**Finding a target formation energy among crystals of space group P4/mmm**

Among 9 crystals of space group P4/mmm, the question is which has a formation energy of -1.964 eV/atom, within 0.060 eV/atom. To answer it, candidates are calculated in turn with PBE in Quantum ESPRESSO. Each candidate's mean atomic mass is known from the start and appears in the following table.

```
candidate   mean atomic mass (u)
FeAuIr6                   175.77
Ca2LiInO4                  33.24
HfSn2Pb3O9                 78.77
BaSn2PbO6                  67.79
CsWN2F                     72.75
Al2CoRh                    53.95
MnCdPb2O4                  80.72
Ti2Ge3SnO9                 38.42
MnPd                       80.68
```

To choose among the candidates, we use what earlier results for crystals of space group P4/mmm show: a higher mean atomic mass mostly comes with a higher formation energy.

The first calculation, for CsWN2F, gives a formation energy of -0.557 eV/atom. Since the result lies above the target, we turn to a crystal with a lower mean atomic mass. This is Ca2LiInO4, at 33.24 u, and it gives -1.952 eV/atom. The search ends with this crystal, after two runs.